An elastic constant C13 of 56.0 GPa, within 4.0 GPa, is the target of this search among 8 crystals that contain boron. For each candidate, the elastic constant C13 is obtained from a separate PET-MAD-S 1.6 calculation in UPET 0.3.1. For each candidate, the mean nearest-neighbour distance obtained in earlier calculations is shown below.

```
candidate	mean nearest-neighbour distance (Å)
Al2BAs2P (I-4m2)	2.27
GaBSbAs (R3m)	2.22
Al2GaBSb4 (P3m1)	2.52
VB2 (P6/mmm)	1.91
NbB2 (P6/mmm)	2.01
AlB4As2P3 (R3m)	2.03
TaB2 (P6/mmm)	2.00
Al4InBN6 (P3m1)	1.83
```

Earlier results for crystals that contain boron show that those with a larger mean nearest-neighbour distance mostly have a lower elastic constant C13. This is used to guide the choice of candidates.

As the first candidate, NbB2 is calculated, and its elastic constant C13 comes out as 127.6 GPa. The last result exceeds the target. A candidate with a larger mean nearest-neighbour distance is therefore calculated: Al2BAs2P (2.27 Å), which yields 56.8 GPa. The target is thereby met within the tolerance, and this crystal is taken as the one looked for.